### Number of layers and the minimum direct gap of GaTe (P6_3/mmc)

Calculations with PBEsol+D3(BJ) in GPAW show at which number of layers the minimum direct gap of GaTe (P6_3/mmc) comes to 0.85 eV, within 0.05 eV. A separate relaxation with PBE+D3(BJ) gave the crystal structures used here. The calculations can be done at 1, 2, 3 and 4 layers only.

The first run, at 1 layer, gives 1.90 eV. The search started from an extreme setting. That run gave a value that was too high. All remaining settings therefore lie on one side. The next choice was 3 layers, which gave 1.01 eV. This moved toward the target, but not far enough. We go further, to 4 layers. The result is 0.87 eV. This is close enough to the target of 0.85 eV. The search stops here.

The table shows the full set of runs in their original order.

| layers | minimum direct gap (eV) |
|---|---|
| 1 | 1.90 |
| 3 | 1.01 |
| 4 | 0.87 |